### Screening crystals of three elements for a target band gap

Which of 16 crystals of three elements reaches a band gap of 2.2 eV, within 0.2 eV? To answer this, I computed the band gap of one candidate at a time with r2SCAN in VASP. The following table lists the mean atomic mass, already known for every candidate.

| candidate | structure | mean atomic mass (u) |
|---|---|---|
| NaSnI3 | cubic perovskite | 104 |
| Si3Ge3N8 | P-6 | 30 |
| BeCd3S4 | P-43m | 59 |
| LaAl3N4 | Cm | 34 |
| Cs2VO2 | I4/mmm | 70 |
| Ga3BAs4 | Pmm2 | 65 |
| B2BiSb | P-4m2 | 88 |
| SrH2O2 | Pnma | 24 |
| BeSiSb2 | P-4m2 | 70 |
| ScAgTe2 | R-3m | 102 |
| GaCuSe2 | P-4m2 | 73 |
| Ga2AsP | P-4m2 | 61 |
| Al3Sb2P | Imm2 | 59 |
| ZnGeP2 | I-42d | 50 |
| GaAl3N4 | Pm | 26 |
| BaTiO3 | P4mm | 47 |

The choice of candidates was guided by earlier results for crystals of three elements, in which a higher mean atomic mass was mostly accompanied by a smaller band gap.

1. The search opened with SrH2O2, which yielded 4.8 eV.
2. This is too high, so I turned to a crystal with a higher mean atomic mass: Ga3BAs4, whose mean atomic mass is 65 u. It gave 0.8 eV.
3. Drawing a straight line through the two most recent points, I expect the target at a mean atomic mass of roughly 51 u. I therefore calculated ZnGeP2, whose mean atomic mass of 50 u is the closest left, and obtained 1.5 eV.
4. A straight line through the last two results puts the target at a mean atomic mass of about 35 u. Of the remaining candidates, LaAl3N4 comes closest, at 34 u, and it gave 2.5 eV.
5. A linear estimate from the last two results places the target near a mean atomic mass of 39 u. The nearest remaining candidate is BaTiO3, with 47 u, which gave 2.2 eV.

This agrees with 2.2 eV within the tolerance, so no further candidates needed to be examined.